**Search over pressure for a chosen band gap of HfSnO4 (R-3m)**

The question for this entry: at which pressure does the band gap of HfSnO4 (R-3m) reach 2.50 eV, within 0.02 eV? We answer it with PBEsol calculations in VASP. Only 0, 2.5, 5 and 7.5 GPa are available as settings for a run.

Our first setting is 0 GPa. It gives 2.30 eV. With the first run at an end of the range and its value too low, there is just one side left to search. Next in line is 2.5 GPa, giving 2.41 eV. A straight line through the last two runs reaches the target at about 4.5 GPa. The nearest setting we can use is 5 GPa, and it gives 2.50 eV. This is close enough to the target of 2.50 eV, and the search stops after three runs.